For Na9Sn4 (Cmcm) we are looking for the shear strain between [010] and [001] that gives a mean nearest-neighbour distance of 3.155 Å, with a tolerance of 0.001 Å. The calculations use PBE in VASP 6.6.1. The list of possible settings is short: 0, +1.5, +3 and +4.5 %. Nothing outside that list can be run.

At 0 %, our first calculation comes out at 3.162 Å.

Since the first run sat at one end of the range and its value was already too high, there is only one direction left to go. So we move to +3 %, which gives 3.154 Å.

This result is close enough to the target of 3.155 Å, which ends the search.

Between the runs, we can interpolate: exactly 3.155 Å would come at about +2.63 %.